# Which biaxial strain in the (0001) plane gives Si3N4 (P6_3/m) the wanted minimum direct gap

The minimum direct gap of Si3N4 (P6_3/m) should come to 4.580 eV, within 0.010 eV. The question is which biaxial strain in the (0001) plane achieves this, and PBE calculations in GPAW settle it. The atomic positions and cells come from an earlier relaxation with PBEsol. The calculations could be run only at -1.6, -0.8, 0, +0.8 and +1.6 %.

The first run, at 0 %, gives 4.518 eV. Too low, then. One point alone does not reveal the direction, so the next run is at +1.6 %. It returns 4.628 eV.

A linear estimate from the last two runs puts the target near +0.90 %. We run at +0.8 %, the nearest setting. The result is 4.578 eV. This result is close enough to the target of 4.580 eV. The search is over after three runs.